### Tuning the mean nearest-neighbour distance of AgPN2 (I-42d) by pressure

The aim was to find the pressure that brings the mean nearest-neighbour distance of AgPN2 (I-42d) to 1.7868 Å, within 0.0020 Å. I calculated it with PET-OMAD-S in UPET. I can only run the calculation at the following settings: 0, 4, 8, 12 and 16 GPa.

My first run was at 0 GPa, and the result is 1.8269 Å. The current value is too high. From physics, pressure usually brings the atoms closer together. The next setting is therefore 4 GPa, and there the value is 1.8158 Å. Drawing a straight line through the last two points puts the target at about 14.5 GPa. At 16 GPa, the closest available setting, the result is 1.7880 Å. This is within the tolerance, so I ended the search here.